Which of 13 crystals of space group P3m1 that contain molybdenum has a transverse speed of sound of 2.609 km/s, within 0.070 km/s? The transverse speed of sound is calculated with MACE-MPA-0 in MACE 0.3.16, one candidate at a time. Each candidate's mean atomic mass is known beforehand and given below.

| candidate | mean atomic mass (u) |
|---|---|
| FeMoSbP | 76 |
| Ti3Al2Mo3C4 | 44 |
| VW2Mo3C6 | 65 |
| TiVMoN3 | 39 |
| AlWMoC | 80 |
| TiVMo2N4 | 43 |
| NbRuMo | 97 |
| CrWMoN3 | 62 |
| RuMoSiC | 59 |
| TaNbMo | 123 |
| ZrTiMo2N4 | 48 |
| Zr3Al2MoN2 | 56 |
| TaMo7N8 | 60 |

In earlier results for crystals of space group P3m1 that contain molybdenum, mean atomic masses and transverse speeds of sound mostly move in opposite directions, a higher mean atomic mass going with a lower transverse speed of sound. This guides the choice.

1. The first candidate is AlWMoC, with a transverse speed of sound of 3.088 km/s.
2. Too high, hence NbRuMo, with mean atomic mass 97 u, which is higher. It gives 2.620 km/s.

This crystal is therefore the answer, found after two runs.